**Screening crystals that contain tin for a target longitudinal speed of sound**

Among 12 crystals that contain tin, the search looks for one whose longitudinal speed of sound comes to 4.81 km/s, give or take 0.20 km/s, calculating candidates one by one with LDA in CP2K. Earlier calculations already provide the mean nearest-neighbour distance of each candidate, listed in the table below.

\begin{tabular}{lrr}
\hline
candidate & structure & mean nearest-neighbour distance (Å) \\
\hline
Si6GeSn & Cm & 2.361 \\
Ge5Sn2C & R3m & 2.311 \\
Si5Ge3Sn2 & R3m & 2.412 \\
SiGe2Sn & Pmm2 & 2.457 \\
SnS2 & I-42d & 2.388 \\
CdSnTeSe & P4mm & 2.840 \\
TiSnS4 & Imma & 2.433 \\
SnSiO4 & F-43m & 1.647 \\
Ge2Sn4Te3Se3 & P2/m & 2.957 \\
Si4Ge6SnPb & Pmm2 & 2.406 \\
ZrSnO4 & P2\_1/c & 2.042 \\
Sn6SeS5 & P-3m1 & 2.856 \\
\hline
\end{tabular}

For crystals that contain tin, previous calculations show that those with a larger mean nearest-neighbour distance usually have a lower longitudinal speed of sound, and the search makes use of this trend.

For SnS2, the first crystal tried, the result is 3.21 km/s. Since the value is below the target, the search moves to a crystal with a smaller mean nearest-neighbour distance, namely ZrSnO4 (2.042 Å), which gives 7.36 km/s. Joining the last two results with a straight line points to a mean nearest-neighbour distance of about 2.255 Å. Among those still untried, Ge5Sn2C (2.311 Å) is nearest, and its result is 4.89 km/s. The result sits close enough to the target to settle the matter, and the search ends with this crystal after three runs.